### Finding the pressure that gives WMoN2 (P3m1) its wanted density

This search targets a density of 12.992 g/cm³, within 0.010 g/cm³, for WMoN2 (P3m1). The variable is the pressure, and PBEsol calculations in VASP supply each value. We restrict the runs to 0, 2, 4 and 6 GPa, and no intermediate settings are computed.

A first run at 0 GPa returns 12.868 g/cm³. The value so far is too low. Since pressure raises the density, the search moves to 2 GPa, which gives 12.933 g/cm³. Drawing a straight line through the two latest results puts the target near 3.8 GPa. At 4 GPa, the closest setting on offer, the result is 12.997 g/cm³. This is within the tolerance of the target value, so the search ends.

For reference, the table below gives the full sequence of runs described so far.

```
pressure (GPa),density (g/cm³)
0,12.868
2,12.933
4,12.997
```